### Exercise: screening crystals that contain osmium for a target shear modulus

Problem: which of 11 crystals that contain osmium has a shear modulus of 43.65 GPa, within 3.00 GPa? We calculate the shear modulus one candidate at a time, with SevenNet-l3i5 in SevenNet 0.13.0. Before starting, we collect the volume per atom of each candidate. These results come from earlier calculations and appear in the table below.

| candidate | volume per atom (Å³) |
|---|---|
| Os4Si3Ge (R3) | 13.97 |
| Ni3Os (I4/mmm) | 11.65 |
| Fe3OsB8 (Amm2) | 8.07 |
| OsSi (P2_13) | 13.79 |
| Na2OsSe4 (P-62m) | 22.81 |
| FeOsSb3As (Pm) | 19.61 |
| Ru3OsB8 (Amm2) | 9.16 |
| LiOsO3 (R-3c) | 10.13 |
| K2LiOs2O6 (R-3) | 14.12 |
| Rh3OsB8 (Amm2) | 9.25 |
| NbCo3Cu3Os (P-4m2) | 12.42 |

Among crystals that contain osmium, a larger volume per atom mostly goes with a lower shear modulus. This is known from earlier results. It helps us choose the next candidate.

The first candidate is Fe3OsB8. Its shear modulus comes out as 98.95 GPa.

The last result lies above the target. We pick K2LiOs2O6, since its volume per atom of 14.12 Å³ is larger. Its result is 24.12 GPa.

The linear estimate gives a volume per atom of 12.54 Å³. The best match left is NbCo3Cu3Os, at 12.42 Å³. The calculation gives 42.64 GPa.

The tolerance is met. We have found the crystal after three runs.